To find the biaxial strain in the (001) plane that gives Li2CuSb (F-43m) a density of 5.285 g/cm³ (within 0.007 g/cm³), I ran GPAW with PBEsol at several settings. The calculations can only be done at -1, 0, +1 and +2 %, so those are the values to pick from.

I started at 0 %. That gave 5.383 g/cm³.

We are too high at this point. It is known that stretching a crystal usually lowers its density. That points to +1 %, which gives 5.336 g/cm³.

A straight line through the last two runs reaches the target at about +2.1 %. The nearest available setting is +2 %. It gave 5.288 g/cm³.

This lies within the tolerance of the target. The search took three runs.